At which biaxial strain in the (001) plane does the volume per atom of SiO2 (I-42d) reach 15.129 Å³, within 0.040 Å³? We answer this with rSCAN calculations in VASP. The choice is limited to -1, 0, +1 and +2 %. A run at a setting in between is not possible.

At −1 %, the first run gives 14.634 Å³. So far the result is too low. Because stretching a crystal usually gives it more volume, the next setting is +1 %. It gives 15.124 Å³. This meets the target. The search is over after two runs.